Calculations with LDA in VASP 6.6.1 are used to find, among 10 crystals of space group Cmmm, one whose Fermi velocity is 3.22 ×10⁵ m/s within 0.30 ×10⁵ m/s. Candidates are taken one at a time. Each candidate is listed below together with its mean atomic mass, which is already known.

| candidate | mean atomic mass (u) |
|---|---|
| Ta2CuRu | 131.63 |
| ZrTi2O | 50.74 |
| CoCu | 61.24 |
| ZrV | 71.08 |
| ZrNb | 92.06 |
| Mn3Co | 55.94 |
| Ag3Au | 130.15 |
| ZrTa | 136.09 |
| LiAg3 | 82.64 |
| TiTaSi2 | 71.25 |

The choice is guided by earlier results for crystals of space group Cmmm: within that group, those with a higher mean atomic mass mostly show a higher Fermi velocity. Beginning with Ag3Au, the result is 12.02 ×10⁵ m/s. The value is too high. A crystal with a lower mean atomic mass is taken next, ZrTi2O (50.74 u), and gives 3.08 ×10⁵ m/s. The search therefore ends here, after two runs, with this crystal as the answer.